**Searching crystals that contain hafnium for a target formation energy**

We look for a crystal with a formation energy of -0.47 eV/atom, give or take 0.10 eV/atom, among 13 crystals that contain hafnium. The formation energy is computed for one candidate after another, with MACE-MPA-0 in MACE. We already have the mean nearest-neighbour distance for all candidates from earlier calculations. Here they are:

| candidate | mean nearest-neighbour distance (Å) |
|---|---|
| Hf2SiGeO8 (I-4) | 1.801 |
| HfTi5N6 (C2/m) | 2.114 |
| SrCaHfRuO6 (I-4) | 2.123 |
| Hf4Ni7Ge6 (Im-3m) | 2.532 |
| HfN (WC type) | 2.292 |
| ZrHfNb2Si4 (Pmm2) | 2.634 |
| HfTiPb2O6 (P4/mmm) | 2.164 |
| Sr3ZrHfSnO9 (Amm2) | 2.201 |
| Ca2HfSnO6 (P4mm) | 2.112 |
| HfGa5Co (P4/mmm) | 2.561 |
| Hf2TiNbSe8 (Cmm2) | 2.550 |
| ZrHfAl4O10 (Amm2) | 1.896 |
| Sr2ZrHfO6 (C2/m) | 2.183 |

Earlier results for crystals that contain hafnium show that those with a larger mean nearest-neighbour distance mostly have a higher formation energy, which helps choose where to look next.

The first candidate is Sr2ZrHfO6, and its formation energy comes out as -3.48 eV/atom.

That is too low, so a crystal with a larger mean nearest-neighbour distance is next: ZrHfNb2Si4, whose mean nearest-neighbour distance is 2.634 Å. It gives -0.45 eV/atom.

With that, the crystal we were after is found, after two runs.